In this example we had 13 crystals that contain sulfur and wanted to find one with an effective electron mass of 0.084 mₑ, within 0.020 mₑ. We calculated the effective electron mass with PBE+D3(BJ) in GPAW 26.7.0, one candidate at a time. We began by looking up the minimum direct gap of each candidate, which earlier calculations had already provided. These values are collected here.

```
candidate	minimum direct gap (eV)
WMo2SeS5 (P3m1)	1.5
Zr2Hf2SnS10 (P-3m1)	1.4
GaInSeS (Pm)	0.7
Ga4SeS3 (Cm)	1.2
Sn5Se8S2 (P-3m1)	0.8
SiSn3S8 (P-3m1)	1.4
Hf4SeS7 (P3m1)	1.3
In4Se3S (P-6m2)	0.4
Sn3Se5S (Cm)	0.6
HfSn2S6 (P-3m1)	1.6
ZrHfSnS6 (P3m1)	1.5
SiSeS (P3m1)	1.4
ZrSn2S6 (P-3m1)	1.5
```

We used a trend seen in earlier results for crystals that contain sulfur: those with a larger minimum direct gap mostly had a larger effective electron mass. This guided which candidate we picked.

1. The first candidate was Ga4SeS3, and its effective electron mass came out as 0.168 mₑ.
2. We were above the target. Following the rule of thumb, we tried Sn5Se8S2, whose minimum direct gap of 0.8 eV is smaller. The result was 0.290 mₑ.
3. With Sn5Se8S2 the value went the wrong way, even though the rule of thumb said otherwise. The minimum direct gap was clearly not the only factor. We kept searching. Since the value was too high, the next candidate needed a smaller minimum direct gap. We took In4Se3S (0.4 eV), which gave 0.079 mₑ.

Since this matched the target of 0.084 mₑ closely enough, we had found the crystal we wanted.